Among 13 films with (010) faces, a crystal with an electron affinity within 0.07 eV of 3.81 eV is sought. Each candidate is calculated in turn with r2SCAN, using VASP.

The following table gives each candidate with its band gap, taken from earlier calculations.

| candidate | crystal structure | film | band gap (eV) |
|---|---|---|---|
| AlIn2AsP2(010) | Cm | 6.2 Å | 0.9 |
| Na3In2CoO6(010) | C2/m | 14.1 Å | 1.2 |
| MgZnO2(010) | Cm | 8.2 Å | 2.6 |
| Tl3AsSe2S(010) | Cm | 9.6 Å | 1.6 |
| Si3Ge(010) | Pmc2_1 | 13.4 Å, H-capped | 0.9 |
| Al2GaAs3(010) | Imm2 | 12.1 Å | 1.4 |
| AlGaInAs3(010) | Imm2 | 8.2 Å | 1.3 |
| AlIn2Sb3(010) | Imm2 | 20.3 Å | 1.0 |
| OsP2(010) | Pnnm | 11.8 Å | 0.7 |
| Al2Ga2AsP3(010) | Cm | 3.9 Å | 2.3 |
| AlGaO3(010) | Cc | 5.6 Å | 3.7 |
| AlGa2B3N6(010) | Cm | 4.3 Å | 1.1 |
| ScInN2(010) | Pmmn | 4.6 Å | 1.6 |

Since earlier results for films with (010) faces mostly pair a larger band gap with a smaller electron affinity, the candidates are chosen accordingly.

The first candidate is Na3In2CoO6(010), with an electron affinity of 2.90 eV. The value is too low, so we turn to OsP2(010), whose band gap is smaller at 0.7 eV. Its result is 4.81 eV. Joining the last two results by a straight line gives about 1.0 eV as the band gap for the target. AlIn2Sb3(010), with 1.0 eV, is nearest among those left and gives 3.84 eV. This crystal meets the target of 3.81 eV within the tolerance, and the search stops.